We want the band gap of AlInAs2 (R3m) to equal 0.19 eV, within 0.01 eV. The setting we vary is the biaxial strain in the (0001) plane. Each run is an optB88-vdW calculation in VASP. Keep in mind that only a few settings are available. They are -1, 0, +1 and +2 %.

Let us start with 0 %. The result is 0.27 eV. The target is lower than this. With only one run, the direction is unknown. So we also calculate at +2 %, which yields 0.19 eV. That is what we wanted. The target of 0.19 eV is reached within the tolerance, and the search ends after two runs.